The question addressed here is which strain along [100] under uniaxial stress brings the transverse strain of TiNbSi2Ge2 (C2) to −0.17 %, to within 0.02 %, and it is answered by a series of PET-MAD-S 1.6 calculations with UPET 0.3.1. Only the settings -1, -0.5, +0.5 and +1 % are admissible in the runs, which means that the search proceeds over these values alone.

The first run, at +0.5 %, gives −0.09 %.

As the current result is too high and a crystal that is stretched in one direction usually shrinks across it, the search continues on the side this indicates, with +1 %. That run gives −0.18 %.

That is close enough to the target, so the search stops at this point, having taken two runs.

From interpolation between the runs, a value of exactly −0.17 % corresponds to a setting of about +0.944 %.